At which share of Ni replaced by Pt does the mean nearest-neighbour distance of ScNi (CsCl type) come to 2.7071 Å, within a tolerance of 0.0020 Å? Calculations with PBEsol, carried out in Quantum ESPRESSO 7.5, are used to answer this. Runs were possible at 0, 33.3, 66.7 and 100 % only, and the discussion below is confined to these settings.

As a starting point, the calculation at 100 % gives 2.8199 Å.
The value obtained at the extreme setting used first is too high. This leaves only the settings on one side to be examined, beginning with 66.7 %, for which the calculation gives 2.7435 Å.
The value moved towards the target but did not reach it. A calculation further along, at 33.3 %, gives 2.7069 Å.
As this value is within the tolerance of the target, the search is concluded, having required three runs in total.